Finding a suitable volume per atom among crystals of the CdI2 type

This example shows how to search 15 crystals of the CdI2 type for a volume per atom of 17.89 Å³, to within 0.60 Å³, by calculating the volume per atom of one candidate at a time with PBEsol in VASP 6.6.1. We can make use of the mean atomic mass, which is known for every candidate and given in this table.

```
candidate  mean atomic mass (u)
Tl2S                      146.9
MgC2                       16.1
Ta2Si                     130.0
Ta2C                      124.6
HfS2                       80.9
NbTe2                     116.0
WSe2                      113.9
CrTe2                     102.4
SiTe2                      94.4
PtTe2                     150.1
LaF2                       59.0
HfTe2                     144.6
RuS2                       55.1
FeI2                      103.2
PdS2                       56.8
```

A helpful pattern from earlier results on crystals of the CdI2 type is that a higher mean atomic mass usually comes with a larger volume per atom. We follow it when choosing. The first candidate is MgC2. Its volume per atom comes out as 8.35 Å³. The result is below the target, so the next candidate should have a higher mean atomic mass. We choose HfS2, with 80.9 u, and get 22.04 Å³. Using a linear estimate from the last two results, the target should lie at a mean atomic mass of about 61.3 u. The nearest candidate left is LaF2, at 59.0 u, which gives 18.30 Å³. This lies within the tolerance, so we have found our crystal after three runs.